## C (diamond): setting the band gap through the choice of biaxial strain in the plane normal to [001]

I searched for the biaxial strain in the plane normal to [001] that gives C (diamond) a band gap of 4.18 eV, accepting a deviation of 0.05 eV. All runs used r2SCAN with the unnamed plane-wave code. The available settings are limited to 0, +0.5, +1, +1.5, +2, +2.5 and +3 %, so the answer has to be taken from among these.

At 0 %, the calculation gives 4.36 eV. With the first run at the end of the available range giving a value that is too high, all remaining settings lie on one side of it. Of these, +1.5 % is tried next and gives 3.82 eV. Linearly, the target would be reached at about +0.50 %. The nearest setting available is +0.5 %, and it yields 4.18 eV. That is close enough to the target of 4.18 eV, and the search concludes after three runs.